# The lattice parameter a of Al2PN (P3m1) as the pressure is varied

The aim was a lattice parameter a of 3.389 Å for Al2PN (P3m1), within 0.003 Å, by varying the pressure. Calculations used PET-OMAD-S in UPET 0.3.1. Only 0, 1.5, 3, 4.5 and 6 GPa are available as settings for the runs.

The run at 0 GPa gives 3.455 Å. The current result is too high. Because pressure usually shortens the lattice parameters, the search moved to 3 GPa, which gave 3.422 Å. A straight line through the last two runs points to about 6.0 GPa. The run at 6 GPa, the nearest setting, gives 3.391 Å. This meets the target within the tolerance. The search required three runs.